# Searching crystals that contain titanium for a wanted value of formation energy

Out of 13 crystals that contain titanium, the aim was to find one with a formation energy of -2.1913 eV/atom, allowing 0.0700 eV/atom. Candidates were calculated one after another with PBE in VASP. From earlier calculations, the mean nearest-neighbour distance was available for all candidates, as shown here.

```
candidate,mean nearest-neighbour distance (Å)
ZrTiGe2 (P-6m2),2.65
BaTiSnPbO6 (Pm),2.11
TiPdPt2 (P4mm),2.74
Ti2TaNbSi4 (Pmmm),2.58
SrTiSnPbSe6 (F-43m),2.76
Ti3NbSi4 (Pm),2.49
Ti3Co3Si2Ge (P-6),2.42
TiSnS2O2 (Cmmm),2.21
HfTi3N4 (Cmmm),2.15
HfTi2IrSi4 (Pm),2.51
HfTi3 (Imm2),2.92
TiGeO4 (Pmn2_1),1.92
TiTaSi2 (P-6m2),2.67
```

Among crystals that contain titanium, earlier results showed that the formation energy was mostly higher where the mean nearest-neighbour distance was larger. The search followed this trend. We began with ZrTiGe2 and obtained -0.6118 eV/atom. Being too high, the result led to the choice of BaTiSnPbO6, a crystal with a smaller mean nearest-neighbour distance of 2.11 Å, which yielded -2.2383 eV/atom. The result was within the tolerance of the target, which identified this crystal as the one sought.